## Which share of Ge replaced by W gives GeO2 (rutile) the density we want?

The task is to find the share of Ge replaced by W at which GeO2 (rutile) has a density of 10.9 g/cm³, within 0.2 g/cm³. I use PET-OMAD-S in UPET for the calculations. For this exercise, runs are possible at 0, 25, 50, 75 and 100 % only.

At 25 %, the first result is 7.2 g/cm³.

I am below the target and do not yet know in which direction to go. At 0 % I get 6.1 g/cm³.

That step moved away from the target, so I switch to the other side, at 50 %. It gives 8.3 g/cm³.

The direction is right but the step was not large enough. I continue to 75 % and obtain 9.7 g/cm³.

By a straight line through the two most recent points, the target lies at about 96 %. At 100 %, the closest setting I can use, I get 10.9 g/cm³.

That is close enough to 10.9 g/cm³, and the search ends.